### Search among films with (110) faces for a given electron affinity

This search covers 12 films with (110) faces. It seeks an electron affinity of 4.25 eV (tolerance 0.20 eV) and calculates it with PBEsol+D3(BJ) in GPAW 26.7.0 for one candidate at a time. The structures used here were relaxed with PBEsol in advance.

The table lists the band gap of every candidate, taken from earlier calculations.

```
candidate	crystal structure	film	band gap (eV)
LiInSe2(110)	I-42d	6.3 Å	1.8
Na4H3F(110)	P4/mmm	9.5 Å	3.4
AlAs(110)	–	14 Å, As at the surface	0.7
GaN(110)	zinc blende	9.5 Å	1.7
Cd2As2SeO6(110)	–	11 Å, Se at the surface	1.6
InCuSe2(110)	I-42d	8.2 Å	0.7
Na2HF(110)	P4/mmm	4.7 Å	3.9
Al7Sb2As5(110)	–	14 Å, Sb at the surface	0.2
CaGeN2(110)	I-42d	7.7 Å	2.0
AlAgS2(110)	I-42d	8.0 Å	2.0
InAs(110)	zinc blende	4.3 Å	1.6
Be3Te2Se(110)	–	12 Å, Se at the surface	2.7
```

Among films with (110) faces, a larger band gap has mostly gone with a smaller electron affinity in earlier results, and the choice follows this.

Calculated first, Be3Te2Se(110) has an electron affinity of 2.54 eV. Below the target. A smaller band gap is tried with Cd2As2SeO6(110) (1.6 eV), which gives 4.63 eV. Joining the last two results by a straight line points to a band gap of about 1.8 eV. Among the rest, LiInSe2(110), at 1.8 eV, is closest. Its result is 3.75 eV. To bring the value up, GaN(110) follows, whose band gap of 1.7 eV is smaller. Result: 4.19 eV. That matches the target of 4.25 eV, so this is the crystal sought. The search ends after four runs.